The task is to find the strain along [0001] under uniaxial stress at which the volume per atom of Li2MnF6 (P-31c) reaches 10.95 Å³, within 0.02 Å³. This is answered by calculations with PBE in VASP 6.6.1. Calculations can be carried out only at the following settings: 0, +1.5, +3 and +4.5 %.

A first run is made at 0 %. It gives 10.84 Å³.

It is known that stretching a crystal usually gives it more volume. As the value so far is too low, the next setting lies on the side this indicates, and the run at +1.5 % gives 10.95 Å³. This result is acceptable within the tolerance, which ends the search.